Among 10 crystals of space group Cm, we want one whose effective hole mass is 0.08 mₑ, within 0.02 mₑ. The effective hole mass is calculated for each candidate in turn, with GLLB-SC in GPAW. Before these calculations, the structures were relaxed with a different method, PBEsol. Earlier calculations give the following band gap for each candidate.

```json
[
  {"candidate": "Ge3Te2S", "band gap (eV)": 0.794},
  {"candidate": "Ge2BiSbTe5", "band gap (eV)": 0.298},
  {"candidate": "As2PN5", "band gap (eV)": 3.354},
  {"candidate": "Si5GeC6", "band gap (eV)": 2.476},
  {"candidate": "Mg2TeSe", "band gap (eV)": 4.111},
  {"candidate": "Si5SnC6", "band gap (eV)": 1.876},
  {"candidate": "Cd6SeS5", "band gap (eV)": 2.184},
  {"candidate": "Si5PbC6", "band gap (eV)": 1.517},
  {"candidate": "Mg4Te3Se", "band gap (eV)": 4.099},
  {"candidate": "Cd5HgTe5S", "band gap (eV)": 0.975}
]
```

The choice is guided by earlier results for crystals of space group Cm, where a larger band gap usually came with a larger effective hole mass.

First up is Mg2TeSe, with an effective hole mass of 0.68 mₑ.

Since the value is too high, we try Cd6SeS5, which has a smaller band gap of 2.184 eV. Result: 0.40 mₑ.

Above target, so on to Si5PbC6, where the band gap is smaller (1.517 eV). It gives 0.55 mₑ.

Si5PbC6 moved us further from the target, contrary to the rule of thumb. So band gap alone does not decide it, and we continue. Since the value is too high, we try Ge2BiSbTe5, which has a smaller band gap of 0.298 eV. Result: 0.08 mₑ.

This is the crystal we were looking for, so the search stops after four runs.